We look for a mean nearest-neighbour distance of 2.038 Å, within 0.040 Å, among 11 crystals of three elements. Each candidate is calculated separately. The method is vdW-DF2, the program SIESTA.

The mean atomic mass is already known for every candidate. The table lists it.

```
candidate  structure  mean atomic mass (u)
MgZrO3            Cm                 32.71
ScGaO3      P6_3/mmc                 32.54
Sc3Al2N5      I4/mmm                 25.89
CaLiY6         P-6m2                 72.56
SrZrO3            Cm                 45.37
Ta3RhO8         P2/m                 64.48
CaClF         P4/nmm                 31.51
BaClF         P4/nmm                 63.93
Si2GeO6           C2                 24.98
TaWN2           Pmm2                 98.20
TiPbBr6           R3                 91.81
```

We choose the next candidate with a rule from earlier results. For crystals of three elements, the mean nearest-neighbour distance is mostly larger when the mean atomic mass is higher. First we calculate SrZrO3. Its mean nearest-neighbour distance is 2.159 Å. Too high. We need a lower mean atomic mass, so we take MgZrO3 (32.71 u). It gives 2.063 Å. This crystal meets the target of 2.038 Å. The search ends after two runs.